# Ionisation energy screening across films that contain selenium

Among 10 films that contain selenium, a crystal with an ionisation energy of 4.8 eV ± 0.1 eV is sought. Candidates are calculated one by one with PBEsol in VASP.

Values of the mean nearest-neighbour distance from earlier calculations are given for each candidate in the table below.

```
candidate        crystal structure                   film  mean nearest-neighbour distance (Å)
CdCu2GeSe4(100)              I-42m                  5.7 Å                                2.329
Cd5Se2S3(010)                   Cm                  8.4 Å                                2.501
MgCd4Se4S(100)                Imm2                  6.4 Å                                2.543
Cd3Se2S(010)                Cmc2_1                  3.7 Å                                2.495
Zn4CdSe5(11-20)                R3m                  4.0 Å                                2.389
Sb2Te2Se(010)                 C2/m                  4.2 Å                                2.661
CsGaSe3(010)                P2_1/c                  6.4 Å                                2.620
CdSe(110)              zinc blende                  8.6 Å                                2.590
Zn2SeS(110)                      –  8 Å, S at the surface                                2.318
NaBiSeS(11-20)                 R3m                  8.2 Å                                2.657
```

Among films that contain selenium, a larger mean nearest-neighbour distance mostly goes with a lower ionisation energy, according to earlier results. The choice of the next candidate follows this trend.

1. The search begins with Cd3Se2S(010), for which the calculated ionisation energy is 5.7 eV.
2. Too high. Moving to a larger mean nearest-neighbour distance, Sb2Te2Se(010) (2.661 Å) is calculated next and gives 4.8 eV.

This meets the target within the tolerance, and the search among the crystals ends here.